### Determination of the pressure at which Sr2MoO4 (I4/mmm) reaches a specified lattice parameter a

At which pressure does the lattice parameter a of Sr2MoO4 (I4/mmm) come to 3.908 Å, to within 0.002 Å? Calculations with LAK in VASP 6.6.1 are used to answer this. Calculations are available only at the following settings: 0, 2, 4 and 6 GPa.

The search begins at 0 GPa, where the result is 3.925 Å.

So far the result is too high. It is known that pressure usually shortens the lattice parameters. The search therefore moves to 4 GPa, which yields 3.894 Å.

A straight line through the last two runs reaches the target at about 2.2 GPa. The nearest available setting is 2 GPa, which gives 3.909 Å.

This is close enough to the target of 3.908 Å to satisfy the tolerance. The search therefore ends, having required three runs.